**Selecting from crystals that contain potassium by minimum direct gap**

Of 13 crystals that contain potassium, which reaches a minimum direct gap of 4.06 eV (tolerance 0.10 eV)? Each candidate is calculated in turn with PBE in GPAW 26.7.0. Listed below, the mean atomic mass of every candidate, known beforehand.

| candidate | mean atomic mass (u) |
|---|---|
| KBrO3 (R3m) | 33.40 |
| K2SnTe3 (Cmce) | 96.62 |
| Cs2KScCl6 (Fm-3m) | 56.26 |
| KInBr2 (P-3m1) | 78.43 |
| K3Cr2AgO8 (P-3m1) | 32.65 |
| K2CdAu4S4 (Ibam) | 100.61 |
| KScHf2O6 (Amm2) | 53.70 |
| K2CuBiCl6 (Fm-3m) | 56.34 |
| KScTi2O6 (P4/mmm) | 27.58 |
| K2PtH4 (I4/mmm) | 39.62 |
| KAlH4 (I-4m2) | 11.69 |
| KScTeS (R3m) | 60.93 |
| KNaGeF6 (F-43m) | 27.63 |

Earlier results for crystals that contain potassium show that a higher mean atomic mass mostly goes with a smaller minimum direct gap. This guides the choice of the next candidate.

Run 1: K2PtH4. Result 2.65 eV.

A lower mean atomic mass should raise the result. Candidate KAlH4 (11.69 u) gives 4.05 eV.

This crystal is the one sought. Search complete.